## Locating a required band gap among crystals of three elements

Among 11 crystals of three elements, one is sought whose band gap lies within 0.10 eV of 0.88 eV. Each candidate is calculated in turn with HSE03 in VASP. Geometries were taken from a prior relaxation with PBEsol.

The mean atomic mass of each candidate is already known and is listed below.

```
candidate,mean atomic mass (u)
Cd2SeS (P3m1),84.0
GaAlN2 (P-4m2),31.2
CsLaS2 (R-3m),84.0
HgPb4Se5 (I4/mmm),142.4
AlSn3N (Pm-3m),79.4
Al3Sb2P (Imm2),59.2
SrSnO3 (Imma),50.9
Si3Ge4Sn (P-43m),61.7
ZnGeAs2 (I-42d),72.0
CdZnS2 (P3m1),60.5
GeSnO4 (P2_1/m),42.6
```

Earlier work on crystals of three elements shows that a higher mean atomic mass is mostly found together with a smaller band gap, and this is used to direct the search.

1. AlSn3N is calculated first, giving a band gap of 0.00 eV.
2. Below target. Next: CdZnS2, lower mean atomic mass (60.5 u). Result: 2.37 eV.
3. On a linear estimate the target corresponds to a mean atomic mass of about 72.4 u. Among those left, ZnGeAs2 lies closest with 72.0 u. Its result is 0.91 eV.

This is the crystal that was sought, and the search ends.